The task is to find the biaxial strain in the (10-10) plane at which the volume per atom of CuCSN (P6_3mc) reaches 17.84 Å³, within 0.01 Å³. This is answered by calculations with MACE-MPA-0 in MACE. Runs are possible at -1, -0.5, 0, +0.5 and +1 %, and at no intermediate or other setting.

The search begins at +0.5 %, where the result is 17.99 Å³. It is known that stretching a crystal usually gives it more volume. As the value so far is too high, the next setting lies on the side this indicates, and the run at 0 % gives 17.93 Å³. The last step went in the right direction but not far enough, so the next run is made further on, at -0.5 %. It gives 17.89 Å³. The straight line through the two most recent results meets the target at roughly -1.13 %. At -1 %, the nearest setting available, the result is 17.84 Å³. This lies within the tolerance of the target value, and no further runs are needed.